The target is a density of 5.28 g/cm³ for ZnCd2HgS4 (Pm), within 0.01 g/cm³, and the variable to adjust is the biaxial strain in the (001) plane. Each run was a calculation with r2SCAN in VASP 6.6.1. The calculations were limited to the settings -3, -1.5, 0, +1.5 and +3 %. Any answer therefore refers to one of these values rather than to a point in between.

At 0 %, the first calculation gives 5.35 g/cm³.

It is known that stretching a crystal usually lowers its density. As the result up to this point was too high, this pointed towards +1.5 %, which gave 5.28 g/cm³.

This lies close enough to the target of 5.28 g/cm³, and the search was therefore stopped after two runs.